This section searches for the pressure that brings the lattice parameter a of Al6GaN7 (R3m) to 3.060 Å, within 0.004 Å. All runs use PBEsol in VASP 6.6.1. For this question, the available settings are 0, 5, 10 and 20 GPa, and we cannot compute any values in between.

The first run, at 0 GPa, gives 3.108 Å. The current value is too high, and pressure usually shortens the lattice parameters. The next setting is therefore 5 GPa. It returns 3.083 Å. The last two runs suggest, by a straight line, that the target lies at about 9.6 GPa. We therefore run at 10 GPa, the closest available choice, and get 3.061 Å. Since the value is within the tolerance, the search ends.